The question here is which of the 10 films that contain indium comes to a surface energy of 0.858 J/m², to within 0.050 J/m². Calculations are done one candidate at a time, with PET-MAD-S 1.6 in UPET 0.3.1.

Values of mean nearest-neighbour distance from earlier calculations are listed for every candidate below.

```json
[
  {"candidate": "AlGa3In2N6(10-10)", "crystal structure": "P31m", "film": "14.8 Å", "mean nearest-neighbour distance (Å)": 1.934},
  {"candidate": "InP(10-10)", "crystal structure": "wurtzite", "film": "14.6 Å", "mean nearest-neighbour distance (Å)": 2.522},
  {"candidate": "Ga2InSb2P(11-20)", "crystal structure": "P3m1", "film": "6.5 Å", "mean nearest-neighbour distance (Å)": 2.530},
  {"candidate": "ScIn3(111)", "crystal structure": "Cu3Au type", "film": "10.3 Å", "mean nearest-neighbour distance (Å)": 3.103},
  {"candidate": "InAs(110)", "crystal structure": "rock salt", "film": "12.0 Å", "mean nearest-neighbour distance (Å)": 2.750},
  {"candidate": "AlInCu(110)", "crystal structure": "Fmmm", "film": "6.6 Å", "mean nearest-neighbour distance (Å)": 2.543},
  {"candidate": "Al2GaInSb4(11-20)", "crystal structure": "R3m", "film": "11.0 Å", "mean nearest-neighbour distance (Å)": 2.673},
  {"candidate": "Sc3InN4(11-20)", "crystal structure": "R-3m", "film": "4.9 Å", "mean nearest-neighbour distance (Å)": 2.155},
  {"candidate": "InAuSb2(11-20)", "crystal structure": "R3m", "film": "4.5 Å", "mean nearest-neighbour distance (Å)": 2.655},
  {"candidate": "GaInN2(11-20)", "crystal structure": "R-3m", "film": "7.8 Å", "mean nearest-neighbour distance (Å)": 2.087}
]
```

Among films that contain indium, a larger mean nearest-neighbour distance has mostly gone with a lower surface energy in earlier results. The search used this as a guide.

Sc3InN4(11-20) is calculated first and gives 2.908 J/m².

The value is above the target, so ScIn3(111) is chosen for its larger mean nearest-neighbour distance of 3.103 Å. Its result is 0.728 J/m².

Too low. Moving to a smaller mean nearest-neighbour distance, the search takes Al2GaInSb4(11-20), at 2.673 Å, which returns 0.558 J/m².

Against expectation, Al2GaInSb4(11-20) took the result away from the target. Clearly more than mean nearest-neighbour distance is involved. The search proceeds with the remaining candidates. To bring the value up, a candidate with a smaller mean nearest-neighbour distance is needed. AlInCu(110), whose mean nearest-neighbour distance is 2.543 Å, gives 0.870 J/m².

The search ends with this crystal, whose result is within the tolerance.